Among 11 crystals that contain nickel, one with a maximum zone-centre phonon frequency without LO shift of 260 cm⁻¹, within 7 cm⁻¹, is to be found. Candidates are calculated one at a time with SevenNet-l3i5 in SevenNet. Earlier calculations give the following values of mean nearest-neighbour distance for the candidates.

| candidate | mean nearest-neighbour distance (Å) |
|---|---|
| Co5NiRu (Cm) | 2.458 |
| NiAg (R-3m) | 2.738 |
| LaDyNi2C4 (Amm2) | 1.852 |
| NbCo2NiSi2 (Pmn2_1) | 2.351 |
| NiRuSiGe (P2_1) | 2.392 |
| FeCoNi2 (R-3m) | 2.459 |
| Ni2Pt2SiGe (P3m1) | 2.379 |
| Ni3Pt2RuSi3 (Amm2) | 2.349 |
| HfCo5NiGe6 (Cmm2) | 2.438 |
| Ni7Au (P4/mmm) | 2.489 |
| Ni4Si3Ge (P2_1) | 2.372 |

The choice was guided by earlier results for crystals that contain nickel: where the mean nearest-neighbour distance is larger, the maximum zone-centre phonon frequency without LO shift is mostly lower.

Ni4Si3Ge is calculated first. Its maximum zone-centre phonon frequency without LO shift comes out as 373 cm⁻¹. The result is too high, so a crystal with a larger mean nearest-neighbour distance is taken next: Co5NiRu, with 2.458 Å. It gives 298 cm⁻¹. From a straight line through the two latest results, a mean nearest-neighbour distance of about 2.502 Å is expected to meet the target. Ni7Au, with 2.489 Å, is nearest among the remaining ones. Result: 256 cm⁻¹. This crystal is the one sought, and the search ends.